Which of these 12 crystals of space group P2/m that contain molybdenum comes to a longitudinal speed of sound of 5.786 km/s within 0.200 km/s? Candidates are taken one at a time, with PET-OMat-S calculations in UPET.

The table below gives the volume per atom of every candidate, taken from earlier calculations.

```
candidate,volume per atom (Å³)
ZrW2Mo,17.2
NbCrMo2N4,9.9
WMo3,15.9
CrMoAs4,18.3
NbMoAs4,17.9
NbWMo2,16.4
HfTi2MoC4,10.7
LaVMo2,20.1
NaCrMoS4,20.3
CrMo3N4,9.6
CrMoSe2C2,14.8
CrMoTe2C2,16.7
```

The choice is steered by earlier results for crystals of space group P2/m that contain molybdenum, in which volume per atom and longitudinal speed of sound mostly move in opposite directions, a larger volume per atom going with a lower longitudinal speed of sound. A first run on CrMoSe2C2 returns a longitudinal speed of sound of 6.036 km/s. As the result is above the target, the next candidate should have a larger volume per atom. WMo3, at 15.9 Å³, comes out at 5.838 km/s. This is the crystal we were looking for, so the search stops here.